## Crystals that contain platinum screened for a given Young's modulus

This search went through 12 crystals that contain platinum to find one with a Young's modulus of 89.9 GPa, within 7.0 GPa, with the Young's modulus obtained for each candidate in turn from PET-OMAD-S calculations in UPET 0.3.1. The volume per atom of each candidate was already known from earlier calculations and is listed below.

| candidate | structure | volume per atom (Å³) |
|---|---|---|
| InPt4Sb | C2/m | 19.1 |
| PtBi | NiAs type | 22.6 |
| InTlPt | half-Heusler | 22.5 |
| Nb2PtIrMo4 | Pm | 15.7 |
| PtPbTeSe | P4/mmm | 23.9 |
| Li2AlPt | F-43m | 13.4 |
| LiPt | WC type | 13.4 |
| Pt3PbS4 | Pmmm | 21.0 |
| AlCuPt2 | P4/mmm | 13.6 |
| Al2Pt | antifluorite | 17.1 |
| GaPt | P2_13 | 14.7 |
| Al2CuPt | P2/m | 14.0 |

We used a trend seen in earlier results for crystals that contain platinum: a larger volume per atom mostly went with a lower Young's modulus. The calculation for the first candidate, AlCuPt2, gave 222.9 GPa. Since the value was too high, the next candidate had a larger volume per atom. This was InTlPt, with a volume per atom of 22.5 Å³, and it gave 53.4 GPa. Drawing a straight line through the last two results gave a volume per atom of about 20.6 Å³ for the target. We chose Pt3PbS4, whose volume per atom of 21.0 Å³ was nearest among those left, and obtained 35.3 GPa. With Pt3PbS4, the result moved away from the target although the rule of thumb suggested otherwise, so the volume per atom was not the only factor at work. The search continued. Because the last result was too low, Al2Pt, with a smaller volume per atom of 17.1 Å³, was calculated next and gave 122.2 GPa. A linear estimate from the last two results placed the target near a volume per atom of 18.5 Å³. The closest remaining candidate was InPt4Sb (19.1 Å³), which gave 90.6 GPa. That result matched 89.9 GPa within the tolerance, so the search stopped after five runs.